# Finding the biaxial strain in the (0001) plane at which Ga5Sb3As2 (R3m) reaches a target mean nearest-neighbour distance

The task is to bring the mean nearest-neighbour distance of Ga5Sb3As2 (R3m) to 2.534 Å, within 0.001 Å, by changing the biaxial strain in the (0001) plane. Each run is a SevenNet-l3i5+D3(BJ) calculation in SevenNet 0.13.0. We can only run the calculation at -2, -1, 0, +1 and +2 %. No other settings are available.

We begin with −2 % and obtain 2.515 Å. The last run gives a value that is too low. The next setting follows from the fact that stretching a crystal usually moves its atoms apart. It is 0 %, and it gives 2.527 Å. A straight line through the last two runs reaches the target at about +1.2 %. The nearest available setting is +1 %. It gives 2.534 Å. It is within the tolerance. So three runs were enough to reach the target.